**Search over share of Mo replaced by Pt for a chosen formation energy of Mo4Te3Se4S (Pm)**

The target is a formation energy of -0.5430 eV/atom for Mo4Te3Se4S (Pm), with a tolerance of 0.0200 eV/atom. The setting varied is the share of Mo replaced by Pt. Each run uses rev-vdW-DF2 in VASP. Calculations are available only at 0, 25, 50, 75 and 100 %.

A first calculation at 25 % yields -0.4200 eV/atom. The value so far is above the target. The direction of change is not yet known. A second run at 50 % gives -0.2432 eV/atom. By a straight line through the last two results, the target lies at about 8 %. Of the available settings, 0 % is nearest. It yields -0.5439 eV/atom. The tolerance is met. The search took three runs in total.